A Debye temperature of 280.86 K, to within 9.00 K, is sought among 10 crystals of two elements. Each candidate in turn is calculated with SOGGA in VASP. The table below gives the known mean atomic mass of each candidate.

<table>
<tr><th>candidate</th><th>structure</th><th>mean atomic mass (u)</th></tr>
<tr><td>Nb3W</td><td>Fm-3m</td><td>115.6</td></tr>
<tr><td>InAs</td><td>rock salt</td><td>94.9</td></tr>
<tr><td>NiSe</td><td>NiAs type</td><td>68.8</td></tr>
<tr><td>MnSe</td><td>NiAs type</td><td>67.0</td></tr>
<tr><td>PtPb2</td><td>fluorite</td><td>203.2</td></tr>
<tr><td>HgS</td><td>wurtzite</td><td>116.3</td></tr>
<tr><td>InP</td><td>rock salt</td><td>72.9</td></tr>
<tr><td>HgSe</td><td>wurtzite</td><td>139.8</td></tr>
<tr><td>ZrSe</td><td>NiAs type</td><td>85.1</td></tr>
<tr><td>HfSe</td><td>NiAs type</td><td>128.7</td></tr>
</table>

Among crystals of two elements, a higher mean atomic mass has mostly gone with a lower Debye temperature in earlier results, and the choice of candidates is guided by this. First, InP is calculated, giving a Debye temperature of 312.40 K. This is too high, so the next candidate has a higher mean atomic mass: ZrSe, with 85.1 u. It gives 420.44 K. The result for ZrSe moved away from the target, against the rule of thumb, so mean atomic mass is not all that counts. The search continues. Since the result exceeds the target, HgSe is chosen next for its higher mean atomic mass of 139.8 u. Its value is 143.55 K. A straight line through the last two results puts the target at a mean atomic mass of about 112.7 u. Of the candidates left, Nb3W comes closest (115.6 u), and it gives 284.20 K. The search therefore ends here, after four runs, with this crystal as the answer.